The task is to find a crystal with a mean nearest-neighbour distance of 2.369 Å, within 0.020 Å. There are 14 crystals of space group Cmc2_1 that contain selenium to choose from. We calculate them one by one with PBEsol in VASP. Each candidate's mean atomic mass is known in advance. It is listed below.

| candidate | mean atomic mass (u) |
|---|---|
| Zn3Se2S | 64 |
| K2Se3 | 63 |
| YInPb2Se5 | 113 |
| Mg2CdSe2S | 59 |
| Sr2YInSe5 | 86 |
| Ti2SeN2 | 41 |
| Na2Se3 | 57 |
| MnSe | 67 |
| CdHg2SeS2 | 109 |
| GeSnSe2 | 87 |
| Ba2YInSe5 | 97 |
| Li2FeSe3 | 51 |
| Zn2CdSe3 | 80 |
| Mg3TeSe2 | 60 |

Among crystals of space group Cmc2_1 that contain selenium, a higher mean atomic mass mostly goes with a larger mean nearest-neighbour distance. Earlier results show this. It guides our choice.

1. We start with GeSnSe2. The result is 2.691 Å.
2. Too high. We need a lower mean atomic mass, so we take Li2FeSe3 (51 u). It gives 2.366 Å.

This crystal meets the target of 2.369 Å. The search ends after two runs.